This section searches for the biaxial strain in its plane that brings the mean nearest-neighbour distance of ZrSnSe4 (single layer) to 2.6881 Å, to within 0.0010 Å, using PET-MAD-S 1.6 calculations in UPET 0.3.1. Runs are possible at -1.5, -0.75, 0, +0.75 and +1.5 %, and not at any setting in between.

At 0 %, the first run yields 2.7010 Å.
It is known that stretching a crystal usually moves its atoms apart. As the value obtained so far is too high, the search moves to -0.75 %, and the result there is 2.6943 Å.
Drawing a straight line through the two latest points puts the target at roughly -1.44 %. At -1.5 %, the nearest available setting, the result is 2.6879 Å.
This meets the target of 2.6881 Å within the tolerance, and no further runs are needed.